Here we ask which of 9 crystals of three elements comes within 0.020 Å of a mean nearest-neighbour distance of 1.977 Å. Calculations with PBE in Quantum ESPRESSO 7.5 are run for one candidate after another. We already know the mean atomic mass of all candidates, as the following table shows.

```
candidate,structure,mean atomic mass (u)
Hf2SN2,P6_3/mmc,83.4
CdZnS2,Pmn2_1,60.5
MgCu3O4,P-43m,34.9
TiSiC2,P6_3mc,25.0
NaYSe2,R-3m,67.5
Zr2SiN4,Cc,38.1
Lu2Ge2O7,Fd-3m,55.2
LiNO2,Imm2,13.2
MnCoAs,half-Heusler,62.9
```

Among crystals of three elements, a higher mean atomic mass usually goes with a larger mean nearest-neighbour distance, according to earlier results. This helps us decide which candidate to try next.

The first candidate is MnCoAs, and its mean nearest-neighbour distance comes out at 2.399 Å. Too high. The next candidate should have a lower mean atomic mass, so we pick Zr2SiN4, with 38.1 u, and get 1.889 Å. That is too low, so next we take a crystal with a higher mean atomic mass: Lu2Ge2O7, whose mean atomic mass is 55.2 u. It gives 1.974 Å. That makes this crystal the one we wanted, and the search is done.